## Screening of films with (010) faces for a target ionisation energy

A search is made among 8 films with (010) faces for an ionisation energy of 4.5 eV, within 0.1 eV. One candidate at a time is calculated, with PBEsol+D3(BJ) in SIESTA. The crystal structures had been relaxed with a different method, PBE, before these calculations. Earlier calculations give the following values of band gap for the candidates.

| candidate | crystal structure | film | band gap (eV) |
|---|---|---|---|
| GaIn2SbAs2(010) | Imm2 | 13.1 Å | 0.5 |
| Ga3Sb2As(010) | Imm2 | 12.9 Å | 0.4 |
| MgBe3O4(010) | Cm | 5.7 Å | 4.4 |
| Zn3HgS4(010) | Cm | 3.9 Å | 2.9 |
| Al3GaAs3P(010) | Cm | 8.0 Å | 1.2 |
| Mg2ZnO3(010) | Immm | 8.5 Å | 2.6 |
| SiGeO4(010) | Cmmm | 12.4 Å | 1.9 |
| GaIn3N4(010) | Cm | 7.0 Å | 0.7 |

The choice was guided by earlier results for films with (010) faces: where the band gap is larger, the ionisation energy is mostly higher as well.

First candidate: Mg2ZnO3(010). Result: 4.9 eV. To bring the result down, SiGeO4(010) is calculated next, with a smaller band gap of 1.9 eV. It gives 7.9 eV. The result for SiGeO4(010) moved away from the target, against the rule of thumb. So the band gap is not all that counts. The search continues. To bring the result down, Ga3Sb2As(010) is calculated next, with a smaller band gap of 0.4 eV. It gives 4.5 eV. This crystal meets the target. The search was completed in three runs.